**Screening crystals that contain gallium for a target mean nearest-neighbour distance**

There are 14 crystals that contain gallium to choose from. The aim is a mean nearest-neighbour distance of 2.38 Å, within 0.01 Å. Candidates are calculated one after the other with PBEsol in GPAW 26.7.0. We know the mean atomic mass of each candidate in advance. The table shows these values.

| candidate | mean atomic mass (u) |
|---|---|
| GaCu2Ag (F-43m) | 76.2 |
| ZrTaNbGa9 (Cm) | 82.7 |
| Ga2SbAs (P3m1) | 84.0 |
| Ga4SbP3 (Amm2) | 61.7 |
| AlGaBiAs (I2_12_12_1) | 95.2 |
| NaGaTe2 (I4/mcm) | 87.0 |
| MnGa (P2_13) | 62.3 |
| GaPt7 (Fm-3m) | 179.4 |
| GaInSe2 (I222) | 85.6 |
| GaCo2Re (Heusler) | 93.4 |
| TiNbGa6 (C2/m) | 69.9 |
| ScHfGa2Mo2 (Amm2) | 92.5 |
| Ga3Bi2Sb (P3m1) | 124.8 |
| LiGaSe2 (R3m) | 58.7 |

Within crystals that contain gallium, crystals with a higher mean atomic mass mostly show a larger mean nearest-neighbour distance. This comes from earlier results. It guides which candidate we try.

The first crystal tried is NaGaTe2. The result is 2.83 Å.

Since the result is too high, the next candidate has a lower mean atomic mass. It is LiGaSe2, whose mean atomic mass is 58.7 u. The calculation gives 2.38 Å.

The value meets the target of 2.38 Å. The search ends with this crystal.